## The volume per atom of W3MoS8 (P-6m2) as a function of biaxial strain in the (0001) plane

At what biaxial strain in the (0001) plane is the volume per atom of W3MoS8 (P-6m2) equal to 17.02 Å³, within 0.05 Å³? We settle this with PBE+D3(BJ) calculations in VASP 6.6.1. Keep in mind that the runs are limited to -1.2, 0, +1.2 and +2.4 %.

The first run, at 0 %, gives 17.37 Å³. So far the result is too high. We know that stretching a crystal usually gives it more volume. That points us to -1.2 %, and this run gives 17.03 Å³. That meets the target, so we stop after two runs.